Finding the biaxial strain in the (001) plane that gives AlAs (zinc blende) a target in-plane stress

At which biaxial strain in the (001) plane does the in-plane stress of AlAs (zinc blende) reach -1.766 GPa, within 0.200 GPa? Answered by SG4 calculations in VASP 6.6.1. Settings other than -1.5, -0.75, +0.75 and +1.5 % cannot be run.

The first setting, +1.5 %, gives 1.501 GPa. Value too high. Because more stretching needs more tensile stress, the search moves to -0.75 %. Result: -0.810 GPa. The last two points, joined by a straight line, give about -1.68 %. Closest available is -1.5 %, giving -1.661 GPa. This is within tolerance, and the search ends after three runs.